The question for HfSiC2 (P3m1) is which thickness of a film with (11-20) faces puts its band gap at 1.232 eV, allowing 0.030 eV either way. We find out with PBEsol calculations in GPAW 26.7.0 with local orbitals. We took the crystal structures as relaxed beforehand with LDA. Only the settings 5, 6.7, 8.3 and 10 Å were available for the calculations.

The search begins at 5 Å, with a result of 0.437 eV. With the first run at an extreme setting and its value too low, every remaining setting lies on one side of it. Of these, we take 6.7 Å next, and it gives 1.154 eV. Still short of the target after a step in the right direction, we move on to 10 Å and get 1.305 eV. The target lies between the results at 6.7 Å and 10 Å, so we try 8.3 Å, which lies between them. It gives 1.222 eV. With this result inside the tolerance, we can stop the search.